The band gap of crystals that contain indium and the search for a wanted value

We seek, among 12 crystals that contain indium, a crystal with a band gap of 2.471 eV to within 0.090 eV. Each candidate is calculated in turn with HSE06, using the unnamed plane-wave code. It should be said that the structures were not relaxed in these calculations but had been relaxed beforehand with PBEsol.

The mean atomic mass is already known for every candidate and is listed in the table below.

| candidate | mean atomic mass (u) |
|---|---|
| NaInSe2 (R-3m) | 73.9 |
| AlGaIn2Cd2O8 (R3m) | 48.5 |
| Al3GaIn2P6 (Cm) | 47.2 |
| Al2GaInSbAs3 (Cm) | 73.1 |
| In4I2BrCl (Cm) | 103.6 |
| In2BP3 (Imm2) | 55.6 |
| In2AsP (P3m1) | 83.9 |
| InCuSe2 (R-3m) | 84.1 |
| Al2GaInS6 (Cm) | 43.1 |
| InNi3 (P6_3/mmc) | 72.7 |
| GaInCdO4 (R3m) | 51.6 |
| InSe (I4/mmm) | 96.9 |

Earlier results for crystals that contain indium show that those with a higher mean atomic mass mostly have a smaller band gap. This guides the choice among the candidates. Taking In4I2BrCl as the first candidate, we obtain a band gap of 1.360 eV. Since the result falls short of the target, we turn to a lower mean atomic mass and take In2AsP, with 83.9 u, which gives 0.886 eV. The result for In2AsP has moved away from the target, against the rule of thumb, so the mean atomic mass cannot be all that counts. The search nevertheless goes on. Being too low, this points towards a lower mean atomic mass. The candidate AlGaIn2Cd2O8, with a mean atomic mass of 48.5 u, gives 2.437 eV. With this value inside the tolerance, the crystal in question has been found.